Question: at which biaxial strain in the (0001) plane does the band gap of Sc2AlInO6 (R3) reach 3.12 eV, within 0.03 eV? Calculations with LDA in CP2K are used to find out. Structures used here were first relaxed at the PBE level. We can set up runs at -2, -1, 0, +1 and +2 % and at no other setting.

First run at -2 %: 3.46 eV.

With the first run at the end of the range and the result too high, the search can only go one way. -1 % comes next and gives 3.38 eV.

On a linear estimate the target lies at about +2.2 %. The closest setting that can be run is +2 %: 2.91 eV.

The last two runs, joined by a straight line, put the target near +0.7 %. Next is +1 %, the nearest available, with 3.11 eV.

Close enough to 3.12 eV. Stopped after four runs.